The runs below search for the biaxial strain in the (110) plane that gives Ce2SiSnO8 (I-4m2) a strain normal to the plane of -1.3 %, allowing 0.3 % either way. They were done with PBE in the unnamed code. Within this data set, results can only be looked up at -2, -1, +1 and +2 %.

The first run, at +2 %, gives -2.7 %. The value so far is too low. Since a crystal that is stretched in a plane usually gets thinner across it, the next run uses -1 %, which gives 1.4 %. A linear estimate from the last two runs gives about +1.0 %. The next run is therefore at +1 %, the nearest available setting, and the result is -1.4 %. That lies close enough to the target of -1.3 %, so no further runs are needed.

Below, the runs described in this section are gathered in one table, kept in the order in which they were made.

| strain (%) | normal strain (%) |
|---|---|
| 2 | -2.7 |
| -1 | 1.4 |
| 1 | -1.4 |